## Finding the biaxial strain in the (001) plane that gives Na2CoSnO4 (C2/m) a target strain normal to the plane

We want to find the biaxial strain in the (001) plane that brings the strain normal to the plane of Na2CoSnO4 (C2/m) to 1.28 %, give or take 0.10 %, using r2SCAN in the unnamed plane-wave code. Runs can be done at -2, -1, +1 and +2 %, but not at any setting in between or beyond.

A first calculation at -1 % yields 0.64 %.

Physics helps here: a crystal that is stretched in a plane usually gets thinner across it. As the current value is too low, we move to -2 %. The result is 1.28 %. That is close enough to the target of 1.28 %, so the search ends after two runs.